### Search of crystals that contain titanium for a given refractive index

Which of 13 crystals that contain titanium has a refractive index of 1.874, within 0.040? The refractive index is calculated with PBEsol in VASP 6.6.1, one candidate at a time. For each candidate, the band gap from earlier calculations is as follows.

| candidate | band gap (eV) |
|---|---|
| Mg2HfTiO6 (R3) | 3.8 |
| Y2HfTiO7 (Cm) | 4.2 |
| Hf2TiSiO8 (I-4m2) | 3.8 |
| TiSiO4 (Cc) | 4.1 |
| Rb2TiCl6 (Fm-3m) | 2.1 |
| Zr2HfTiO8 (Amm2) | 2.8 |
| HfTi2GeO8 (P2) | 2.8 |
| HfTiN2F2 (P-4m2) | 2.2 |
| Ti2SiGeN4O2 (P1) | 2.5 |
| HfTiSiSnO8 (I-4m2) | 2.6 |
| KTi2BiO6 (I-42m) | 2.1 |
| BaSrTi2O6 (Imm2) | 2.0 |
| Mg2TiO4 (P-3m1) | 4.4 |

In earlier results for crystals that contain titanium, the refractive index is mostly lower where the band gap is larger. Candidates are chosen accordingly. The search starts with Y2HfTiO7, whose refractive index comes out as 1.978. Since the value is too high, the search moves to a larger band gap: Mg2TiO4 (4.4 eV), giving 1.865. The value falls inside the tolerance, so the search stops with this crystal.